### A search among films with (11-20) faces for a given electron affinity

Target: an electron affinity of 3.746 eV, within 0.030 eV. Candidates: 11 films with (11-20) faces. Method: LDA in GPAW 26.7.0, one candidate per run. Structural relaxation was done separately, with PBEsol. Earlier calculations provide the following values of band gap.

| candidate | crystal structure | film | band gap (eV) |
|---|---|---|---|
| Ga2AsP(11-20) | R3m | 7.8 Å | 1.0 |
| MgBeO2(11-20) | P3m1 | 4.5 Å | 3.2 |
| CdHgSeS(11-20) | R3m | 6.4 Å | 1.0 |
| GaInP2(11-20) | R3m | 4.0 Å | 0.6 |
| GaP(11-20) | wurtzite | 7.7 Å | 1.7 |
| Zn2TeSe(11-20) | P3m1 | 6.2 Å | 2.1 |
| Ga3SbAsP(11-20) | P3m1 | 4.1 Å | 1.4 |
| AlGaAsN(11-20) | R3m | 7.0 Å | 0.8 |
| BeGeAsP(11-20) | R3m | 3.8 Å | 1.1 |
| GaN(11-20) | R-3m | 6.3 Å | 0.6 |
| GaTlAsP(11-20) | P3m1 | 8.2 Å | 1.0 |

In earlier results for films with (11-20) faces, a smaller electron affinity mostly comes with a larger band gap. Candidates are chosen with this in mind. First, AlGaAsN(11-20): the electron affinity is 4.285 eV. Since the value is too high, we try GaP(11-20). Its band gap of 1.7 eV is larger. The result is 3.986 eV. A straight line through the last two results puts the target at a band gap of about 2.4 eV. Of the remaining candidates, Zn2TeSe(11-20) comes nearest, at 2.1 eV. It gives 3.756 eV. This crystal matches the target of 3.746 eV. No further candidates are needed.